Which strain along [010] under uniaxial stress brings the uniaxial stress of Sc4In3N7 (C2/m) to a set value

At which strain along [010] under uniaxial stress does Sc4In3N7 (C2/m) have a uniaxial stress of 3.920 GPa, within 0.500 GPa? To find out, we run PBE calculations in the unnamed plane-wave code at several settings. Calculations are available only at -2, -1, +1 and +2 %, so the answer has to be chosen from among these settings.

The search opens with a run at −1 %, which gives −2.438 GPa. We know that more stretching needs more tensile stress. With the value so far too low, this tells us to continue with +1 %, and that run yields 2.173 GPa.

A straight line through the last two runs reaches the target at about +1.8 %. The nearest available setting is +2 %, which gives 4.107 GPa. This meets the target of 3.920 GPa within the tolerance, which ends the search.